Which of 10 crystals that contain tin has a shear modulus of 17.57 GPa, within 0.70 GPa? This is answered by calculating the shear modulus of one candidate at a time, with LDA in SIESTA.

Previous calculations provide the mean nearest-neighbour distance of each candidate. They are summarised in the table below.

| candidate | structure | mean nearest-neighbour distance (Å) |
|---|---|---|
| Sn3Te2Se | P-3m1 | 3.0655 |
| PtSnS4 | P2/m | 2.4176 |
| LiCdPtSn | F-43m | 2.7962 |
| Si5Sn | P3m1 | 2.3761 |
| SnS | WC type | 2.8761 |
| ZrSnSe4 | P2/m | 2.6911 |
| BaSnO2 | P4mm | 2.3259 |
| SnS2 | P6_3mc | 2.5857 |
| PtSnS4 | P-3m1 | 2.4809 |
| SiSn | P3m1 | 2.5461 |

Within crystals that contain tin, previous results show an opposite trend between the two properties: as the mean nearest-neighbour distance increases, the shear modulus mostly decreases. The next candidate is chosen with this in mind.

1. First, PtSnS4 (P-3m1) is calculated. Its shear modulus is 34.06 GPa.
2. To bring the result down, the search picks a crystal with a larger mean nearest-neighbour distance: SnS (2.8761 Å). It gives 17.80 GPa.

This crystal fits the search, and no further candidates are needed.